### Searching crystals of three elements for a target band gap

Among 14 crystals of three elements, one with a band gap of 2.3 eV is sought. The tolerance is 0.2 eV. Candidates are calculated one after the other with G0W0@LDA in ABINIT. Before these calculations, the structures had been relaxed with PBEsol. Each candidate's mean atomic mass is given in the following table.

```
candidate                   mean atomic mass (u)
K2BrCl (P4/mmm)                            48.39
HfSiO4 (Cmmm)                              45.10
TiSiO4 (I-4)                               23.32
ZrNiSn (half-Heusler)                      89.54
Cs2PdC2 (P-3m1)                            79.25
CsSnBr3 (cubic perovskite)                 98.27
RbBr2Cl (P4/mmm)                           70.18
Sr3SeO2 (P-3m1)                            62.30
Al2AsP (P3m1)                              39.96
HfSnO4 (Cmmm)                              60.20
NaSnN (P6_3mc)                             51.90
SrSnO3 (cubic perovskite)                  50.87
Pb2TeS (R-3m)                             143.51
BeCd2Se3 (P3m1)                            78.46
```

Earlier results cover crystals of three elements. In them, a smaller band gap usually accompanies a higher mean atomic mass. That trend guides which candidate comes next.

The first candidate is HfSiO4. Its band gap comes out at 4.0 eV. The result is too high. Next comes Sr3SeO2, with a higher mean atomic mass of 62.30 u. Its value is 2.9 eV. Drawn straight through the last two results, the line meets the target near 71.68 u in mean atomic mass. RbBr2Cl comes nearest of the rest, at 70.18 u. The value is 3.7 eV. Against the rule of thumb, RbBr2Cl moved the value away from the target. The mean atomic mass does not settle everything. The search carries on. Since the value is above the target, a crystal with a higher mean atomic mass comes next. ZrNiSn, whose mean atomic mass is 89.54 u, yields 0.9 eV. A linear estimate from the last two results points to a mean atomic mass near 79.86 u. The closest candidate left is Cs2PdC2, with 79.25 u. Its result is 2.3 eV. It matches the target of 2.3 eV. The search stops after five runs.